I want to find the biaxial strain in its plane at which La2GeBr2 (single layer) has a band gap of 0.369 eV, to within 0.009 eV. The runs use LDA in Quantum ESPRESSO. Runs are possible only at the following settings: 0, +0.8, +1.6 and +2.4 %.

At 0 % the result is 0.317 eV. Only one direction is open now. The first run used the setting at the edge of the range and fell short, so the next run uses +0.8 %. Its result is 0.375 eV. With this result inside the tolerance, the search is complete after two runs.